Searching crystals of space group Fm-3m that contain oxygen for a wanted lattice parameter a

Using SevenNet with SevenNet-l3i5, I went through 11 crystals of space group Fm-3m that contain oxygen one at a time to find one with a lattice parameter a of 7.99 Å, within 0.03 Å. Known mean atomic mass for all candidates:

\begin{tabular}{lr}
\hline
candidate & mean atomic mass (u) \\
\hline
SrCaHf2O6 & 58.07 \\
Ba2FeTeO6 & 55.41 \\
TiAlBi2O6 & 58.88 \\
SrTi2SnO6 & 39.81 \\
BaTi2SnO6 & 44.78 \\
Ba2TaBiO6 & 76.06 \\
LaScAl2O6 & 33.38 \\
Sr2HfPbO6 & 65.69 \\
Sr2ZnReO6 & 52.28 \\
BaSrRu2O6 & 52.31 \\
Ba2TaRuO6 & 65.27 \\
\hline
\end{tabular}

The choice leans on earlier results for crystals of space group Fm-3m that contain oxygen, where a higher mean atomic mass has mostly meant a larger lattice parameter a.

The first run is for Sr2HfPbO6: 8.42 Å. The result is above the target, so the next candidate should have a lower mean atomic mass. Sr2ZnReO6 has 52.28 u and comes out at 8.03 Å. Too high. Going to a lower mean atomic mass, I picked BaTi2SnO6 (44.78 u), which gives 7.99 Å. That is the one. Finished after three runs.